### Pressure and the lattice parameter a of HgPbTe2 (R-3m): locating a target value

The task is to find the pressure at which HgPbTe2 (R-3m) has a lattice parameter a of 4.476 Å. A deviation of 0.006 Å is allowed. Each run is a calculation with PBE, done in VASP. The allowed settings are 0, 1, 2 and 4 GPa. We cannot run a calculation at any other setting.

First, a run at 2 GPa. This gives 4.448 Å. We have a value that is too low. It is known that pressure usually shortens the lattice parameters. This points to 0 GPa as the next setting. That run gives 4.512 Å.

The last two runs define a straight line. On it, the target lies at roughly 1.1 GPa. The closest setting we can use is 1 GPa, which gives 4.478 Å. That is within the tolerance, and no further run is needed.

We now collect the runs in one table. They appear in the order in which they were made.

\begin{tabular}{lr}
\hline
pressure (GPa) & a (Å) \\
\hline
2 & 4.448 \\
0 & 4.512 \\
1 & 4.478 \\
\hline
\end{tabular}